# Screening crystals that contain hafnium for a target minimum direct gap

To find which of 11 crystals that contain hafnium has a minimum direct gap of 0.96 eV within 0.10 eV, I calculated the minimum direct gap for one candidate at a time with PBEsol in VASP 6.6.1. Earlier calculations give the following formation energies for the candidates:

```
candidate,structure,formation energy (eV/atom)
ZrHf2Pb3O9,Cmmm,-2.5955
Ca2HfSnO6,Amm2,-2.8180
Hf2SnPb3O9,P3m1,-2.2812
Hf2In2O7,C2/m,-2.5847
HfCdSi2O7,C2,-2.7984
SrHfTa2O8,Cm,-3.1128
BaHfAl2O6,I-42m,-3.0220
MgHfS3,P4mm,-1.1694
BaHf2PbS6,P4/mmm,-1.4070
ZrHf2TiSe8,I-4,-1.0104
HfSi5N8,I-4,-1.1467
```

A rule of thumb from earlier work on crystals that contain hafnium: where the formation energy is higher, the minimum direct gap is mostly smaller. This guides the choice here.

The first candidate is ZrHf2TiSe8, and its minimum direct gap comes out at 0.22 eV.

Too low. A lower formation energy should help, so BaHf2PbS6 is next, with a formation energy of -1.4070 eV/atom, and it gives 0.81 eV.

The result is below the target, so I moved to a crystal with a lower formation energy, namely Hf2SnPb3O9 (-2.2812 eV/atom). That gives 2.97 eV.

Result after three runs: no crystal found. What we computed and the rule behind the search both point to a formation energy between -2.2812 eV/atom and -1.4070 eV/atom for the crystal we are after. Every untried candidate falls outside that range. The closest was BaHf2PbS6, at 0.81 eV.